The question here concerns MgBe2N2 (P-3m1): for what strain along [0001] under uniaxial stress is its band gap equal to 4.05 eV, within 0.01 eV? I address it with PBEsol, as implemented in VASP 6.6.1. Calculations are available only at the following settings: -1, -0.5, 0, +0.5 and +1 %.

I started the search at 0 %, where the value comes out as 4.01 eV.

The result falls short of the target. To learn which way to proceed, I ran a second calculation at +0.5 %, with the result 3.97 eV.

The straight line through the previous two results meets the target near -0.50 %. I chose -0.5 % as the closest setting and obtained 4.05 eV.

This meets the target of 4.05 eV within the tolerance, which concludes the search.